Which of 10 crystals of space group P4_2/mnm has a refractive index of 1.882, within 0.030? The refractive index is calculated for one candidate at a time with PBEsol in VASP 6.6.1. Earlier calculations provide the band gap of every candidate. The table shows them.

```
candidate  band gap (eV)
BaO                  1.5
MgNb2O6              2.2
HfO2                 3.9
Ta2ZnO6              2.8
MgF2                 6.9
GeO2                 1.6
SiO2                 5.3
TiO2                 1.8
ZnSe                 1.4
MgTe                 2.3
```

Earlier results on crystals of space group P4_2/mnm give a trend. Where the band gap is larger, the refractive index is mostly lower. The choice of candidate follows it.

The search starts with HfO2. The result is 2.173. The value is too high. So the next pick is SiO2, whose band gap is larger, at 5.3 eV. It gives 1.862. This crystal matches the target. The search ends after two runs.